The target was a volume per atom of 11.20 Å³ for HfN (rock salt), with a tolerance of 0.01 Å³, and the setting to find was the pressure. All runs used PBEsol in VASP. Runs were possible at 0, 1.5, 3 and 6 GPa and at no other settings.

My first run was at 1.5 GPa. It gave 11.26 Å³. With the result too high, I used the fact that pressure lowers the volume per atom to pick the side of the next step. 6 GPa gave 11.10 Å³. A linear estimate from the previous two points gave about 3.2 GPa. I ran the nearest available setting, 3 GPa, which gave 11.20 Å³. Since that was close enough to 11.20 Å³, no further runs were needed.